The question addressed here is which biaxial strain in the (100) plane gives SrCaCu2Se4 (P4/mmm) a volume per atom of 23.69 Å³, with a tolerance of 0.04 Å³. The answer is obtained from PBE calculations in GPAW. Runs can be carried out at -2.25, -1.5, -0.75 and 0 % only.

An initial calculation at -1.5 % yields 23.94 Å³.

At this stage the result is too high. It is known that stretching a crystal usually gives it more volume. The search therefore moves to -2.25 %, where the calculated value is 23.70 Å³.

The result matches the target within the tolerance, and the workflow stops after two runs.